The search concerns 12 films that contain oxygen, and the goal is a band gap of 1.0 eV, within 0.1 eV. With r2SCAN in VASP 6.6.1, the candidates are calculated one at a time. The table that follows lists the mean nearest-neighbour distance of each candidate, taken from earlier calculations.

```json
[
  {"candidate": "NbCrO4(100)", "crystal structure": "I-4m2", "film": "7.7 Å", "mean nearest-neighbour distance (Å)": 1.9012},
  {"candidate": "LaVO4(110)", "crystal structure": "I4_1/amd", "film": "7.9 Å", "mean nearest-neighbour distance (Å)": 1.8358},
  {"candidate": "Ba2CaMoO6(110)", "crystal structure": "Fm-3m", "film": "11.8 Å", "mean nearest-neighbour distance (Å)": 2.1224},
  {"candidate": "Ta2ZnO6(001)", "crystal structure": "P4_2/mnm", "film": "4.6 Å", "mean nearest-neighbour distance (Å)": 1.8598},
  {"candidate": "CuBiSeO(100)", "crystal structure": "P4/nmm", "film": "7.8 Å", "mean nearest-neighbour distance (Å)": 2.2662},
  {"candidate": "CaWO4(101)", "crystal structure": "I4_1/a", "film": "14.2 Å", "mean nearest-neighbour distance (Å)": 1.8917},
  {"candidate": "V2CdO6(010)", "crystal structure": "C2/m", "film": "7.2 Å", "mean nearest-neighbour distance (Å)": 1.7445},
  {"candidate": "LiBO2(010)", "crystal structure": "P2_1/c", "film": "4.4 Å", "mean nearest-neighbour distance (Å)": 1.3987},
  {"candidate": "Mg5ZnO6(010)", "crystal structure": "Cmmm", "film": "19.0 Å", "mean nearest-neighbour distance (Å)": 2.0929},
  {"candidate": "Cs2O(11-20)", "crystal structure": "R-3m", "film": "8.3 Å", "mean nearest-neighbour distance (Å)": 2.6712},
  {"candidate": "ScTaO4(010)", "crystal structure": "P-1", "film": "10.2 Å", "mean nearest-neighbour distance (Å)": 1.9659},
  {"candidate": "AgReO4(001)", "crystal structure": "I4_1/a", "film": "5.7 Å", "mean nearest-neighbour distance (Å)": 1.8609}
]
```

Earlier results for films that contain oxygen show that those with a larger mean nearest-neighbour distance mostly have a smaller band gap. This trend guides the choice of candidates.

1. Calculated first, AgReO4(001) has a band gap of 2.2 eV.
2. Above the target as it is, this result calls for a crystal with a larger mean nearest-neighbour distance. The choice falls on Mg5ZnO6(010), with 2.0929 Å, which gives 3.0 eV.
3. Against expectation, the calculation for Mg5ZnO6(010) leads away from the target. Since the mean nearest-neighbour distance does not account for everything, more candidates have to be tried. With the last value too high, Cs2O(11-20) is taken next, as its mean nearest-neighbour distance (2.6712 Å) is larger. The calculation yields 1.0 eV.

The search ends here. For Cs2O(11-20) the value is 1.0 eV, close enough to 1.0 eV, and three runs were made in all.